## A crystal with the wanted mean nearest-neighbour distance among crystals of space group Pm

We search 11 crystals of space group Pm for one with a mean nearest-neighbour distance of 2.39 Å, give or take 0.02 Å, running PET-OMAD-S in UPET 0.3.1 for one candidate at a time.

The mean atomic mass is already known for every candidate:

| candidate | mean atomic mass (u) |
|---|---|
| Ti3PtSi4 | 56.4 |
| Zn7CdTeSe3S4 | 66.4 |
| In4B2AsP5 | 59.2 |
| Sc4Al3GaN8 | 27.7 |
| GeSn5N8 | 55.6 |
| Ba4ICl7 | 77.0 |
| AlGaIn2Sb3As | 95.8 |
| Ti3Al4Pt | 55.8 |
| Zn3PbTeSe2S | 90.1 |
| In4As2PN | 81.8 |
| Sc2ZnSnN4 | 41.3 |

For crystals of space group Pm, earlier results link a higher mean atomic mass to a larger mean nearest-neighbour distance in most cases. That guides which candidate comes next. We begin the search at Zn3PbTeSe2S, which yields 2.48 Å. Too high. We pick In4As2PN with a lower mean atomic mass of 81.8 u and obtain 2.38 Å. That settles it. This crystal is the one sought, found after two runs.